GaInN2 (P-4m2): strain along [100] under uniaxial stress required for a target uniaxial stress

Search over the strain along [100] under uniaxial stress for GaInN2 (P-4m2), target uniaxial stress -2.3 GPa, tolerance 0.4 GPa. Method PBE+D3(BJ), program CP2K 2026.2. Settings that can be run are limited to -2, -1, +1 and +2 %.

At +2 % the first run gives 3.7 GPa.
Current value: too high. Since more stretching needs more tensile stress, the next setting is +1 %. Result: 1.9 GPa.
From a linear estimate through the last two points, the target lies at about -1.3 %. The nearest setting available is -1 %, which gives -2.0 GPa.
That meets the target -2.3 GPa within tolerance. Search stopped after three runs.